# Films that contain thorium and the search for a wanted surface energy

The task is to find, among 10 films that contain thorium, a crystal with a surface energy of 1.100 J/m² within 0.030 J/m². We use r2SCAN in the unnamed plane-wave code and treat the candidates one by one. The table below lists the mean nearest-neighbour distance for every candidate, taken from earlier calculations.

```
candidate     crystal structure    film  mean nearest-neighbour distance (Å)
ThSeO(100)               P4/nmm   6.0 Å                                2.519
ThGe2(001)                 Cmcm   7.9 Å                                2.720
ThSbTe(100)              P4/nmm   6.6 Å                                3.143
ThGeO4(001)              I4_1/a   8.6 Å                                1.862
ThHg2(11-20)           P6_3/mmc   4.8 Å                                3.215
ThWB4(010)                 Cmmm   9.6 Å                                2.043
ThRh2(10-10)           P6_3/mmc   8.1 Å                                2.648
ThSb2(100)               P4/nmm   6.5 Å                                3.124
ThSiO4(110)            I4_1/amd  10.1 Å                                1.753
ThNi(100)                  Pnma  20.8 Å                                2.766
```

The choice of the next candidate follows a trend seen in earlier results for films that contain thorium: a larger mean nearest-neighbour distance mostly comes with a lower surface energy.

We begin with ThSeO(100), which gives 1.190 J/m². Too high a value calls for a larger mean nearest-neighbour distance. With 2.648 Å, ThRh2(10-10) fits, and its calculation yields 1.628 J/m². The result for ThRh2(10-10) moves away from the target, against the rule of thumb, so the mean nearest-neighbour distance is not all that counts. We continue the search. We are above the target and move to ThHg2(11-20), whose mean nearest-neighbour distance of 3.215 Å is larger. This gives 0.998 J/m². Drawing a straight line through the two latest results, we expect the target at a mean nearest-neighbour distance of roughly 3.123 Å. ThSb2(100), with 3.124 Å, lies nearest among the rest. It yields 1.104 J/m². Here the result agrees with the target of 1.100 J/m², which identifies this crystal as the one sought.